For Li2HCl (R-3m), we search for the biaxial strain in the (0001) plane that gives a volume per atom of 13.13 Å³, within 0.03 Å³. Each run uses PBEsol in VASP 6.6.1. We pick the answer from 0, +1, +2 and +3 %, because those are the only settings we can run.

We begin with 0 %, which gives 12.70 Å³.

The current value is too low. Physics tells us that stretching a crystal usually gives it more volume. On that basis we pick +2 % next and get 13.12 Å³.

That is close enough to the target of 13.13 Å³, and the search ends.